From 10 crystals of space group P-3m1 that contain selenium, a crystal with a lattice parameter a of 4.442 Å, within 0.030 Å, was sought. Each candidate was calculated individually with CHGNet 0.3.0 in the chgnet package.

The following table gives the mean atomic mass of each candidate, which was available beforehand.

| candidate | mean atomic mass (u) |
|---|---|
| La2SeO2 | 78 |
| Pb3Se2S | 135 |
| Sn3Se2S | 91 |
| Y2SeO2 | 58 |
| Lu2SeO2 | 92 |
| Pb3Te2Se | 159 |
| Y2Se3 | 83 |
| Gd2SeO2 | 85 |
| Cd3Se2S | 88 |
| Pb6SeS5 | 124 |

Candidates were selected using the trend found earlier for crystals of space group P-3m1 that contain selenium: a higher mean atomic mass mostly came with a larger lattice parameter a.

For La2SeO2, the first crystal calculated, the result was 4.085 Å. The value was below the target. A crystal with a higher mean atomic mass, Pb6SeS5 at 124 u, was calculated next and yielded 4.269 Å. Since the value fell short of the target, the next candidate had a higher mean atomic mass. This was Pb3Se2S (135 u), which gave 4.342 Å. A linear estimate from the two most recent results put the target near a mean atomic mass of 150 u. The closest remaining candidate was Pb3Te2Se, with 159 u, which yielded 4.558 Å. No further candidate was calculated. Taken together, the results and the search rule indicated mean atomic mass between 135 u and 159 u for the wanted crystal, yet no untried candidate had a value there. Of all the results, that of Pb3Se2S came closest, with 4.342 Å.